For In2GeS4 (I-4m2), the pressure is varied until the calculated lattice parameter c equals 10.347 Å within 0.010 Å. All runs use PET-OMat-S in UPET. Calculations are available only at the following settings: 0, 2, 4 and 8 GPa.

The starting point is 4 GPa. The result there is 10.197 Å. At this stage the result is too low. It is known that pressure usually shortens the lattice parameters. The search therefore moves to 2 GPa, where the value is 10.268 Å. A straight line through the last two runs reaches the target at about -0.2 GPa. The nearest available setting is 0 GPa, which gives 10.349 Å. This satisfies the tolerance, and the search is concluded.